At which pressure does Bi2Te2S (R3m) have a mean nearest-neighbour distance of 2.959 Å? A deviation of up to 0.003 Å is accepted. The search uses SevenNet-l3i5+D3(BJ) calculations run in SevenNet. Only the settings 0, 1.5, 3 and 4.5 GPa are available for runs.

The first run is made at 3 GPa. It gives 2.940 Å.

Status: the value is too low. Known relation: pressure usually brings the atoms closer together. Next setting: 1.5 GPa. Result: 2.957 Å.

The condition is fulfilled. No further runs are needed.